The aim was to find the shear strain between [110] and [001] at which ZnS (zinc blende) attained a mean nearest-neighbour distance of 2.3248 Å within 0.0010 Å. Calculations were performed with Stillinger-Weber in LAMMPS 22 Jul 2025. Only the settings 0, +2.25, +4.5 and +6.75 % were available for the calculations.

The search began at +4.5 %, which gave 2.3271 Å.

The value so far was too high, so a second calculation was performed at +2.25 % to determine the direction. This gave 2.3337 Å.

Since the last change led away from the target, we reversed the direction to +6.75 % and obtained 2.3215 Å.

The results for +4.5 % and +6.75 %, adjacent among the available settings, enclosed the target of 2.3248 Å, but both missed the tolerance. With 2.3271 Å, +4.5 % was the closer of the two. A linear estimate between them located the target near +5.4 %.

The runs were performed in the sequence given in the following table.

```
strain (%)  mean nearest-neighbour distance (Å)
4.5                                      2.3271
2.25                                     2.3337
6.75                                     2.3215
```